# Dependence of the density of GaInS2 (P-6m2) on biaxial strain in the (0001) plane

The question addressed here is at which biaxial strain in the (0001) plane the density of GaInS2 (P-6m2) reaches 4.458 g/cm³, within 0.009 g/cm³. It is answered by LDA calculations in CP2K 2026.2. Runs can be performed at 0, +0.75, +1.5 and +2.25 % and at no other settings.

Starting at 0 %, the calculation returns 4.520 g/cm³.

The current value is too high. It is known that stretching a crystal usually lowers its density. The search therefore moves to +1.5 %, which yields 4.433 g/cm³.

The straight line through the two most recent results meets the target at roughly +1.07 %. At +0.75 %, the nearest setting that can be used, the calculation gives 4.477 g/cm³.

The available settings do not include one that reaches 4.458 g/cm³ within the tolerance. The results for the neighbouring settings +0.75 % and +1.5 % lie on either side of it, with +0.75 % the closer at 4.477 g/cm³. Linear interpolation between these results gives about +1.07 %.